# Finding the strain along [0001] under uniaxial stress that gives Y3InN4 (R-3m) the wanted mean nearest-neighbour distance

For Y3InN4 (R-3m), the task is to tune the strain along [0001] under uniaxial stress until the mean nearest-neighbour distance is 2.3899 Å to within 0.0005 Å. The calculations were done with PBEsol in Quantum ESPRESSO 7.5. The calculations can only be done at -2.4, -1.6, -0.8 and 0 %. Any answer has to come from that set.

Starting at 0 %, the result is 2.3935 Å. As the value is too high and stretching a crystal usually moves its atoms apart, the search shifts to -1.6 %. That run gave 2.3867 Å. A straight-line fit to the last two runs points to about -0.85 %. The nearest setting is -0.8 %, with a result of 2.3899 Å. Good enough, as it's inside the tolerance, and the search ends there.